We want to find the share of Zn replaced by Mg at which ZnO (rock salt) has a density of 6.21 g/cm³, give or take 0.20 g/cm³. To find it, we run r2SCAN calculations in VASP 6.6.1. The available settings are limited to 0, 25, 50, 75 and 100 %.

We start at 100 % and get 3.63 g/cm³. The value from the first run, made at one end of the range of settings, is too low. The remaining candidates all lie on one side of it. Taking 75 % next, we get 4.47 g/cm³. A linear estimate from the last two runs points to about 23 %. The nearest setting we can use is 25 %, and it gives 6.11 g/cm³. The result falls within the tolerance, so the search is finished after three runs.